The question was at which biaxial strain in the (001) plane the band gap of AlCuAs2P2 (C2) would come to 0.980 eV, with a tolerance of 0.008 eV. Calculations with rev-vdW-DF2 in CP2K were used to answer it. The calculations started from crystal structures that had been relaxed with PBEsol. Calculations were possible only at -1.5, -1, -0.5 and 0 %, so the search was restricted to these settings.

At −1.5 %, the first calculation gave 1.032 eV.

The first result, obtained at the end of the available range, was too high. Only one direction was left to search, and −0.5 % was tried next. It gave 0.924 eV.

The last two runs, joined by a straight line, pointed to about −1.02 %. The next run was therefore made at −1 %, the nearest available setting, and gave 0.978 eV.

This met the requirement, and no further runs were made.